Setting biaxial strain in the (10-10) plane to reach a chosen density in SiC (P6_3mc)

For SiC (P6_3mc), the question is which biaxial strain in the (10-10) plane yields a density of 3.23 g/cm³, within 0.01 g/cm³. The answer is sought through PET-OMat-S calculations performed with UPET. Only the settings -1, 0, +1 and +2 % are accessible to the calculations.

A first calculation is made at 0 %, with the result 3.17 g/cm³.

At this stage the result is too low. It is known that stretching a crystal usually lowers its density. The search therefore moves to -1 %, where the value is 3.23 g/cm³. The value is sufficiently close to the target of 3.23 g/cm³, and the search is complete after two runs.